For NiAgAsCl (R3m) I look for the pressure at which the lattice parameter a comes to 2.981 Å, within 0.010 Å, using PBEsol calculations in SIESTA. Runs are possible at 0, 5, 10 and 20 GPa, and at no other settings.

Starting at 0 GPa, I find 3.247 Å.
I have a value that is too high. Because pressure usually shortens the lattice parameters, the next setting to try is 5 GPa, and it yields 3.156 Å.
From a straight line through the two latest points I estimate about 14.6 GPa. So I run at 10 GPa, the nearest setting available, and find 3.088 Å.
The linear estimate from the last two runs is about 17.9 GPa. The nearest setting I can use is 20 GPa, and there I obtain 2.984 Å.
This is close enough to the target of 2.981 Å, and the search ends after four runs.

Here I summarise all of the runs above, keeping the order in which I made them.

\begin{tabular}{lr}
\hline
pressure (GPa) & a (Å) \\
\hline
0 & 3.247 \\
5 & 3.156 \\
10 & 3.088 \\
20 & 2.984 \\
\hline
\end{tabular}